Finding the biaxial strain in the (001) plane that gives MgPt3N3F3 (Pm) a chosen density

This section looks for the biaxial strain in the (001) plane at which the density of MgPt3N3F3 (Pm) comes to 8.99 g/cm³ (to within 0.02 g/cm³). The calculations use PET-MAD-S 1.6 in UPET. A run may be requested at -3, -2, -1 and 0 %, but not at any other setting.

The search starts at 0 %. The result there is 8.71 g/cm³.

So far the result is too low. Given that stretching a crystal usually lowers its density, the setting on the side indicated is −2 %, and it yields 8.99 g/cm³.

The result falls within the tolerance, so no further runs are needed. In all, two runs were made.